## Dependence of the uniaxial stress of YTaSi2O8 (I-4m2) on strain along [100] under uniaxial stress

For YTaSi2O8 (I-4m2), the strain along [100] under uniaxial stress is sought that gives a uniaxial stress of -3.27 GPa, with a tolerance of 0.70 GPa. All runs use PBE in CP2K 2026.2. The available settings are limited to -2, -1, +1 and +2 %, and each run uses one of these.

The first run is made at +2 % and gives 5.99 GPa.

The current result is too high. It is known that more stretching needs more tensile stress, so the search moves to +1 %, where the value is 3.07 GPa.

The last two runs, joined by a straight line, place the target at about -1.2 %. At -1 %, the nearest setting available, the result is -3.71 GPa.

The result agrees with the target of -3.27 GPa to within the tolerance, so the search is complete after three runs.